We seek, among 8 crystals that contain zinc, one with a band gap of 1.4 eV (tolerance 0.1 eV). Candidates are calculated one by one with r2SCAN+D3(BJ)-ATM in the unnamed code. Structural relaxation had been carried out beforehand with r2SCAN. For every candidate the mean atomic mass is known in advance:

```
candidate         mean atomic mass (u)
Zn2SeS (I-42d)                   60.45
Zn5Cd2Te7 (R3m)                 103.21
Zn5Cd2S7 (R3m)                   55.44
Zn5Cd2Se7 (R3m)                  78.89
ZnCdSe2 (P3m1)                   83.93
BaZnSO (Cmcm)                    62.69
Zn4Cd2Te3S3 (Cm)                 80.44
Zn4SeS3 (P3m1)                   54.58
```

In earlier results for crystals that contain zinc, the mean atomic mass and band gap mostly move in opposite directions, a higher mean atomic mass going with a smaller band gap. This shapes the choice.

Starting with Zn4Cd2Te3S3, the calculated band gap is 1.0 eV. Too low, so BaZnSO is tried next, with its lower mean atomic mass of 62.69 u. Result: 2.7 eV. From the last two results, a straight line places the target at about 76.26 u in mean atomic mass. We take Zn5Cd2Se7 (78.89 u) and obtain 1.3 eV. The result agrees with the target of 1.4 eV within the tolerance, so this is the crystal sought.